The aim was to find the strain along [0001] under uniaxial stress at which the volume per atom of Zr3AlMo2N6 (P3m1) reached 10.861 Å³, within 0.010 Å³. This was answered with PBEsol calculations in the unnamed code. The set of settings was fixed in advance at -3, -1.5, 0, +1.5 and +3 %, so runs could be made at these values only.

The run at 0 % came first and gave 10.703 Å³. The result up to this point was too low, and stretching a crystal usually gives it more volume. The search therefore went on with +1.5 %, which gave 10.779 Å³. The last two runs, joined by a straight line, met the target near +3.1 %. The next run used +3 %, as near as was available, and gave 10.864 Å³. With this the target was reached within the tolerance. The search took three runs in total.